At which strain along [0001] under uniaxial stress does the uniaxial stress of Si3Ge (P3m1) reach -2.07 GPa, within 0.30 GPa? This question is answered by calculations with PBE in GPAW. The setup permits calculations at -1.6, -0.8, +0.8 and +1.6 %, and no other values can be chosen.

We begin at +0.8 % and obtain 1.45 GPa. It is known that more stretching needs more tensile stress. With the present value too high, the search therefore continues with -0.8 %, and the result is -1.49 GPa. The direction is correct, yet the step was too small. We proceed to -1.6 % and obtain -3.02 GPa. The results for the neighbouring settings -1.6 % and -0.8 % enclose the target of -2.07 GPa, but both miss the tolerance. Of the two, -0.8 % is closer, at -1.49 GPa. A linear fit between them suggests that the target would be met at about -1.10 %.

A complete list of the runs, given in the order in which they were performed, appears in the table below.

| strain (%) | uniaxial stress (GPa) |
|---|---|
| 0.8 | 1.45 |
| -0.8 | -1.49 |
| -1.6 | -3.02 |